Target: a volume per atom of 11.565 Å³ for TaW2O8 (Amm2), within 0.009 Å³. Setting: strain along [010] under uniaxial stress. Method: PBEsol in VASP 6.6.1. Runs can be done only at -0.8, 0, +0.8 and +1.6 %, and at no other settings.

First up is 0 %, giving 11.618 Å³. The current value is too high. It is known that stretching a crystal usually gives it more volume, so -0.8 % is the sensible next setting. It gives 11.562 Å³. That is within tolerance of the target, so the search stops here after two runs. By interpolation, the setting for exactly 11.565 Å³ would be about -0.757 %.